We search 10 crystals of space group Pmmm that contain oxygen for a band gap of 5.39 eV within 0.05 eV, running PBE0 in VASP 6.6.1 on one candidate after another. Before these runs, r2SCAN relaxes each crystal structure.

The following table gives the mean atomic mass of every candidate.

```
candidate	mean atomic mass (u)
TiSi2SnO8	29.23
ZrHf2TiO8	52.01
BaSrZrTiO6	46.00
HfTiO4	48.39
BaSrHfTiO6	54.73
BaZrHfPbO6	71.02
SnSiO4	35.13
BaSrTiSnO6	48.75
ZrTiO4	33.85
TiSiO4	23.32
```

Earlier results show a trend within crystals of space group Pmmm that contain oxygen. A higher mean atomic mass mostly comes with a larger band gap, which points to the next candidate. Starting with BaSrZrTiO6, we obtain 4.49 eV. To raise the value, we pick a crystal with a higher mean atomic mass, BaZrHfPbO6 at 71.02 u. It gives 5.37 eV. This crystal meets the target of 5.39 eV, so the search ends after two runs.